This search addresses the biaxial strain in the (100) plane at which P2Te3 (Pnma) attains a density of 5.93 g/cm³ (tolerance 0.01 g/cm³), using GPAW at the PBE+D3(BJ) level. The accessible settings were limited to -3, -2, -1 and 0 %, and no intermediate values were considered.

A value of 5.78 g/cm³ results from the initial calculation at 0 %. -2 % was tried next, because the value so far was too low and stretching a crystal usually lowers its density. It gave 5.93 g/cm³. This result is within the tolerance, so the search was concluded.